We want the thickness of a film with (110) faces at which GaP (zinc blende) has a mean nearest-neighbour distance of 2.3304 Å, give or take 0.0020 Å. To find it we run PBEsol calculations with VASP. What we have to work with is a fixed set of settings, namely 3.8, 7.7, 11.5 and 15.4 Å.

Beginning at 11.5 Å, the result is 2.3344 Å. Too high, but one run alone doesn't show the direction, so we try 3.8 Å next and get 2.2816 Å. Now we know the target sits between 3.8 Å and 11.5 Å, so we try 7.7 Å, which lies between them, and get 2.3295 Å. That is close enough, and with three runs made the search is finished.